Among 10 crystals that contain phosphorus, one with a bulk modulus of 39.50 GPa, within 1.00 GPa, was sought. Each candidate was calculated in turn with PET-OMat-S in UPET 0.3.1.

Each candidate's mean nearest-neighbour distance, known from previous calculations, is shown in the table below.

```
candidate    structure  mean nearest-neighbour distance (Å)
Al2CuPSe2        I-4m2                                 2.40
AlGa4AsP4         Imm2                                 2.40
Al3GaSb3P          R3m                                 2.54
AlInB6Sb4P4         Cm                                 2.07
Ga3InP4          P-43m                                 2.42
Al7As6P            R3m                                 2.46
B3P2N             P3m1                                 1.77
Ca3GeP           Pm-3m                                 2.92
Au4As5P             Cm                                 2.43
AlGa2In2P5         R3m                                 2.42
```

Earlier results for crystals that contain phosphorus showed that those with a larger mean nearest-neighbour distance mostly had a lower bulk modulus. This guided the choice of candidates.

The calculation for Al2CuPSe2, taken first, gave 69.57 GPa.

The value was above the target. A larger mean nearest-neighbour distance was needed, and Al3GaSb3P, at 2.54 Å, gave 53.63 GPa.

This was too high, so a crystal with a larger mean nearest-neighbour distance came next: Ca3GeP, whose mean nearest-neighbour distance was 2.92 Å. It gave 36.26 GPa.

The search ended without a match. From the results so far and the rule that guided the search, the wanted crystal was expected to have a mean nearest-neighbour distance between 2.54 Å and 2.92 Å, but none of the untried candidates fell in that range. The closest result was that of Ca3GeP, at 36.26 GPa.